### Mg2Si (antifluorite): finding the share of Si replaced by Ge that gives a chosen Debye temperature

The task is to find the share of Si replaced by Ge that gives Mg2Si (antifluorite) a Debye temperature of 405.8 K, to within 8.0 K. The Debye temperature is calculated with PET-OMat-S in UPET 0.3.1. Only the settings 0, 25, 50, 75 and 100 % can be computed.

A first calculation at 0 % gives 569.5 K. The opening run sat at one end of the range of settings. Its value is too high. This leaves only the settings on one side. The search continues with 50 %, which yields 487.3 K. A linear estimate from the last two runs puts the target near 100 %. We run at 100 %, the closest available setting, and obtain 409.0 K. This meets the target of 405.8 K within the tolerance. The search stops after three runs.